Finding the pressure that gives VPt2Te2Se4 (P-3m1) a chosen density

For VPt2Te2Se4 (P-3m1), we look for the pressure at which the density comes to 9.043 g/cm³, within 0.040 g/cm³. Each run is a calculation with PBE+D3(BJ) in VASP. Calculations are available only at the following settings: 0, 2, 4 and 6 GPa.

The search begins at 4 GPa, where the result is 9.125 g/cm³.

The value so far is too high. Since pressure raises the density, the next setting should lie on the side this indicates, so we try 2 GPa. It gives 8.907 g/cm³. The search ends without a matching setting. Between 2 GPa and 4 GPa, which lie next to each other, the result passes through 9.043 g/cm³, but neither of them comes within the tolerance. Of the two, 4 GPa is closer, with 9.125 g/cm³. Interpolating linearly, the target would be reached at about 3.2 GPa.